### Finding the pressure at which TiO2 (Pnma) reaches a target density

The density of TiO2 (Pnma) should come to 5.08 g/cm³, within 0.06 g/cm³. Calculations in the unnamed code with HSE06 show at which pressure this happens. Runs are possible only at 0, 5, 10 and 20 GPa.

Starting at 0 GPa, the calculation returns 3.89 g/cm³. With the value too low, the search turns to 5 GPa, because pressure raises the density. The run gives 4.11 g/cm³. The last step went the right way but not far enough, so the next run goes on to 10 GPa. It gives 4.29 g/cm³. The result moves closer but still misses the target. A run further on, at 20 GPa, gives 5.12 g/cm³. This lies within the tolerance, so the search ends after four runs. To reach 5.08 g/cm³ exactly, interpolation suggests a setting of about 19.52 GPa.

All runs described above appear here in the order of their execution.

| pressure (GPa) | density (g/cm³) |
|---|---|
| 0 | 3.89 |
| 5 | 4.11 |
| 10 | 4.29 |
| 20 | 5.12 |